# A search over crystals with the wurtzite structure for a chosen value of lattice parameter c

The question is which of 11 crystals with the wurtzite structure reaches a lattice parameter c of 6.797 Å, within 0.100 Å. We answer it by calculating one candidate after the other with HSE06 in VASP 6.6.1.

The following table gives the mean atomic mass of all candidates, known before the search begins.

\begin{tabular}{lr}
\hline
candidate & mean atomic mass (u) \\
\hline
GaAs & 72.3 \\
CdSe & 95.7 \\
InP & 72.9 \\
GaN & 41.9 \\
HgTe & 164.1 \\
ZnS & 48.7 \\
MgSe & 51.6 \\
SiC & 20.0 \\
InSb & 118.3 \\
CdTe & 120.0 \\
MgTe & 76.0 \\
\hline
\end{tabular}

For crystals with the wurtzite structure, earlier results suggest that mean atomic mass and lattice parameter c mostly rise together. A candidate with a higher mean atomic mass is therefore likely to have a larger lattice parameter c, and we choose accordingly.

We begin with MgTe, for which the calculation gives 7.439 Å. The result is above the target. We therefore try MgSe, with a lower mean atomic mass of 51.6 u, and obtain 6.806 Å. This is the crystal we were looking for, and the search ends here after two runs.